The target is a maximum gap near the Fermi level of 0.719 eV, within 0.100 eV. The candidates are 10 tin-doped crystals. They are calculated one after the other with HISS in the unnamed plane-wave code.

The table lists the change in volume per atom of each candidate from earlier calculations.

```
candidate,crystal structure,defect,change in volume (%)
ZnGeAs2,I-42d,"Sn-doped, cell of 32 atoms",1.5
SrAgBiSe3,P2_1/m,"Sn-doped, cell of 24 atoms",-0.6
ZnS,P6_3mc,"Sn-doped, cell of 32 atoms",3.3
SiGe9,I-4,"Sn-doped, cell of 40 atoms",1.5
TiFe4Si3,P4/mmm,"Sn-doped, cell of 32 atoms",2.8
BeAg2SiS4,I-4,"Sn-doped, cell of 40 atoms",2.1
CdAg2GeTe4,I-42m,"Sn-doped, cell of 32 atoms",1.3
Pb3O4,Pbam,"Sn-doped, cell of 28 atoms",-1.4
Sc2Se3,R-3,"Sn-doped, cell of 40 atoms",0.7
YAlO3,Pnma,"Sn-doped, cell of 40 atoms",5.0
```

We rely on a trend seen in tin-doped crystals. There, the maximum gap near the Fermi level is mostly larger when the change in volume per atom is larger. The trend applies only to tin-doped crystals. For the first candidate, Sn-doped SiGe9, the maximum gap near the Fermi level is 1.141 eV. The result is above the target, so we pick a crystal with a smaller change in volume per atom. This is Sn-doped Sc2Se3, with 0.7 %. It yields 0.971 eV. A straight line through the two latest results hits the target at a change in volume per atom of roughly −0.5 %. The best match left is Sn-doped SrAgBiSe3 with −0.6 %. Its value is 0.705 eV. This crystal meets the target. No further candidates are needed.